At what biaxial strain in the (001) plane does the density of Mg5ZnO6 (C2/m) come to 4.03 g/cm³, within 0.01 g/cm³? Calculations with rigid-ion Morse in LAMMPS 22 Jul 2025 answer this. Results are available solely for -1, 0, +1 and +2 %.

The search starts at 0 %, with 4.14 g/cm³.

The result is too high, and because stretching a crystal usually lowers its density, the correction points toward +2 %. The run there gives 4.03 g/cm³. The target of 4.03 g/cm³ is thus met within the tolerance.